Which strain along [110] under uniaxial stress gives Fe6AuPt (P4/mmm) the wanted volume per atom

Runs with PBEsol in the unnamed plane-wave code were used to locate the strain along [110] under uniaxial stress at which the volume per atom of Fe6AuPt (P4/mmm) equals 12.61 Å³ to within 0.01 Å³. Runs are restricted to the following settings: -0.75, 0, +0.75 and +1.5 %.

At -0.75 %, the first calculation gives 12.58 Å³. So far the value is too low. The next setting follows from the fact that stretching a crystal usually gives it more volume, which points to +0.75 %. Its result is 12.64 Å³. From the last two runs, a linear estimate lands at about 0.00 %. At 0 %, the closest setting available, the result is 12.61 Å³. That is within the tolerance, so the search stops here.